# A screen of silicon vacancies in crystals that contain tin for a target defect formation energy

We searched 15 silicon vacancies in crystals that contain tin for a defect formation energy of 0.94 eV (within 0.20 eV). The defect formation energy of each candidate was computed in turn with MACE-MPA-0 in MACE. The following table collects the maximum shift of a host atom for each candidate, as obtained in earlier calculations.

\begin{tabular}{lrrr}
\hline
candidate & crystal structure & defect & max. shift of a host atom (Å) \\
\hline
SiGe2Sn & R3m & Si vacancy, cell of 27 atoms & 2.043 \\
Si3Ge3Sn2 & P3m1 & Si vacancy (site 1 of 3), cell of 31 atoms & 1.622 \\
Si5Sn3 & Amm2 & Si vacancy (site 1 of 4), cell of 31 atoms & 0.477 \\
Si2GeSn & P-6m2 & Si vacancy (next to 4 Si), cell of 31 atoms & 0.279 \\
Si3Ge2Sn2C3 & R3m & Si vacancy (site 3 of 3), cell of 29 atoms & 0.361 \\
Si5Ge4Sn & Imm2 & Si vacancy (site 4 of 5), cell of 49 atoms & 2.389 \\
Si4SnC5 & P3m1 & Si vacancy (site 1 of 4), cell of 29 atoms & 0.371 \\
Si2Ge3Sn & P3m1 & Si vacancy (site 2 of 2), cell of 23 atoms & 0.354 \\
SnGeSiC & P3m1 & Si vacancy (next to 1 C), cell of 31 atoms & 0.413 \\
Si4Ge7Sn & P3m1 & Si vacancy (site 3 of 4), cell of 47 atoms & 1.970 \\
Si4GeSnC4 & R3m & Si vacancy (site 3 of 4), cell of 29 atoms & 2.926 \\
Si3Ge5Sn2 & R3m & Si vacancy (site 1 of 3), cell of 29 atoms & 2.050 \\
Si4Ge5Sn & Imm2 & Si vacancy (site 1 of 2), cell of 29 atoms & 2.106 \\
Si3GeSnC3 & P3m1 & Si vacancy (next to 3 C), cell of 31 atoms & 2.072 \\
SnSiO4 & I4\_1/amd & Si vacancy, cell of 35 atoms & 0.125 \\
\hline
\end{tabular}

In earlier results for silicon vacancies in crystals that contain tin, candidates with a larger maximum shift of a host atom mostly had a lower defect formation energy, so we let the maximum shift of a host atom steer the search.

Calculating the Si vacancy in Si5Sn3 first, we find a defect formation energy of 1.19 eV. The result exceeds the target, which points to a larger maximum shift of a host atom. We therefore take the Si vacancy in Si3Ge3Sn2 (1.622 Å) and obtain 1.95 eV. The rule of thumb fails for the Si vacancy in Si3Ge3Sn2, whose result moved away from the target. The maximum shift of a host atom is clearly not all that counts, but we keep going. To bring the result down, we pick a crystal with a larger maximum shift of a host atom, namely the Si vacancy in Si4Ge7Sn (1.970 Å), and obtain 1.48 eV. The last two results, joined by a straight line, suggest a maximum shift of a host atom of about 2.370 Å. Among the remaining crystals, the Si vacancy in Si5Ge4Sn with 2.389 Å is closest. Its result is 0.78 eV. We find 0.78 eV for the Si vacancy in Si5Ge4Sn, which is within tolerance, so the search stops after four runs.